This section describes a search over 8 films with (11-20) faces that contain phosphorus. The target is an electron affinity of 4.18 eV, with a tolerance of 0.03 eV, and each electron affinity is computed with PBEsol in VASP 6.6.1, one candidate at a time.

Earlier calculations provide the band gap of every candidate, as summarized in the following table.

```
candidate	crystal structure	film	band gap (eV)
In3AsP2(11-20)	P3m1	6.3 Å	0.482
GaTlAsP(11-20)	P3m1	10.2 Å	0.606
AlGa2P2N(11-20)	P3m1	5.5 Å	0.546
Zn2Si2Sb2AsP(11-20)	–	8 Å, P at the surface	0.362
Al3As2P(11-20)	P3m1	4.0 Å	1.957
Al4GaSb2P3(11-20)	R3m	8.1 Å	0.803
Al5As4P(11-20)	R3m	8.0 Å	1.084
AlInAsP(11-20)	P3m1	8.2 Å	1.605
```

In films with (11-20) faces that contain phosphorus, as earlier results show, the electron affinity mostly decreases as the band gap becomes larger. This served as our guide in the search. The first candidate is In3AsP2(11-20), and its electron affinity comes out as 4.63 eV. To bring the value down, we take Al5As4P(11-20), which has a larger band gap (1.084 eV). This gives 4.38 eV. The next candidate is chosen with a straight line through the last two results, which meets the target at a band gap of about 1.566 eV. This is closest to AlInAsP(11-20) (1.605 eV), which gives 3.87 eV. After three runs, the search ends without a match. The results so far and the rule that guided the search both point to a wanted crystal with a band gap between 1.084 eV and 1.605 eV, but none of the candidates not yet tried falls in that range. The closest result was that of Al5As4P(11-20), at 4.38 eV.